Search across 10 crystals of space group P3m1. Target volume per atom: 9.039 Å³ ± 0.700 Å³. Each candidate is run with PET-MAD-S 1.6 in UPET.

Available beforehand: mean atomic mass for every candidate.

| candidate | mean atomic mass (u) |
|---|---|
| Ru3SiGe4 | 78 |
| Al3B3PN5 | 18 |
| AlGa4BN6 | 33 |
| Si7SnC8 | 26 |
| ZrV5CN5 | 36 |
| Ta2Nb2CN3 | 75 |
| MgPbTeSe | 110 |
| K2Sn2CS | 60 |
| Zn4Hg2Te3Se3 | 107 |
| VWSi2C4 | 42 |

Earlier results for crystals of space group P3m1 show that a higher mean atomic mass mostly comes with a larger volume per atom. This guides the choice of candidate.

Starting with MgPbTeSe, the volume per atom comes out as 36.640 Å³. The result is above target, so Al3B3PN5, with a lower mean atomic mass of 18 u, is next. It gives 9.358 Å³. Match found after two runs: this is the crystal that was sought.